# Picking out a crystal with the right ionisation energy from films that contain vanadium

Among 11 films that contain vanadium, we look for one whose ionisation energy comes to 6.920 eV, allowing 0.100 eV either way. We calculate the ionisation energy with PBEsol in Quantum ESPRESSO, one crystal at a time. The table below lists the mean nearest-neighbour distance of each candidate, known from earlier calculations.

| candidate | crystal structure | film | mean nearest-neighbour distance (Å) |
|---|---|---|---|
| VBS4(100) | I-4 | 10.1 Å | 1.9409 |
| V2Zn2O7(110) | C2/m | 10.1 Å | 1.7670 |
| NaLiV2O6(001) | C2/c | 8.0 Å | 1.7892 |
| NbVN2(11-20) | P3m1 | 6.1 Å | 1.8836 |
| VGe2Sb(11-20) | R3m | 3.6 Å | 2.4093 |
| Ta2VN3(10-11) | P-62m | 4.8 Å | 1.9480 |
| YVO4(100) | I4_1/amd | 7.1 Å | 1.7885 |
| LiVF4(110) | I4_1/a | 5.1 Å | 1.8887 |
| VSnO4(100) | Cmmm | 6.5 Å | 1.8795 |
| BiVO4(001) | I4_1/a | 8.7 Å | 1.8232 |
| YVPb2O6(010) | Amm2 | 6.2 Å | 1.9446 |

Earlier calculations on films that contain vanadium show a trend that guides our choice: crystals of this kind with a larger mean nearest-neighbour distance mostly have a lower ionisation energy.

We begin the search with VBS4(100). The result is 5.249 eV. Too low. So the next pick has a smaller mean nearest-neighbour distance. V2Zn2O7(110), with 1.7670 Å, gives 7.554 eV. Joining the last two results with a straight line points to a mean nearest-neighbour distance near 1.8148 Å. We choose BiVO4(001), whose mean nearest-neighbour distance of 1.8232 Å is closest, and get 7.204 eV. If we draw a straight line through the last two results, it reaches the target at a mean nearest-neighbour distance of roughly 1.8688 Å. The closest remaining candidate is VSnO4(100) (1.8795 Å), which gives 6.524 eV. Here the search stops without a result. If we follow the rule that guided it and look at the values gathered so far, the mean nearest-neighbour distance we are after should be between 1.8232 Å and 1.8795 Å. No untried candidate sits inside those bounds. Of all the crystals we computed in four runs, BiVO4(001) came closest, with a value of 7.204 eV.